Which of 11 crystals that contain gallium has a band gap of 3.6 eV, within 0.1 eV? To answer this, we calculate the band gap of one candidate after another with HSE06@PBE in GPAW 26.7.0. All structures entered the calculations in the form obtained from an earlier relaxation with PBE. We have at our disposal the mean atomic mass of each candidate, listed in the table below.

\begin{tabular}{lrr}
\hline
candidate & structure & mean atomic mass (u) \\
\hline
Al3Ga3Sb2As4 & Cm & 69 \\
Zn2Al2GaInO8 & Cm & 36 \\
BeGa2O4 & P2\_1/m & 30 \\
Al4GaBN6 & Cm & 23 \\
Al2GaAs3 & I-4m2 & 58 \\
Ga5InAs3P3 & P31m & 65 \\
AlGaIn2As4 & Fmm2 & 78 \\
GaInCd2O5 & P6\_3/mmc & 54 \\
Al2GaB3P3N3 & P31m & 24 \\
YGa6InN8 & P-42m & 46 \\
Al3Ga2InP6 & Cm & 43 \\
\hline
\end{tabular}

Among crystals that contain gallium, a higher mean atomic mass has mostly gone together with a smaller band gap in earlier results. We use this tendency to choose among the candidates.

The first calculation, for Al4GaBN6, yields a band gap of 4.8 eV. Too high a value calls for a higher mean atomic mass. The next candidate is Zn2Al2GaInO8, at 36 u, and it yields 3.6 eV. The value is within the tolerance of the target, and this crystal is the one sought.